The task is to find the biaxial strain in the (0001) plane at which AlGaIn2O6 (P-6m2) has an electronic permittivity of 4.260, within 0.010. The runs use PBE in VASP. Runs can be made only at -4.5, -3, -1.5 and 0 %. Settings in between cannot be run.

First run: 0 %, giving 4.287.

A value that is too high at an end setting leaves one direction open. The search takes that direction. −1.5 % gives 4.222. Neighbouring settings −1.5 % and 0 % bracket the target 4.260. Both results miss the tolerance. So no available setting works. The nearest result belongs to 0 %: 4.287. Interpolating linearly gives about −0.6 %.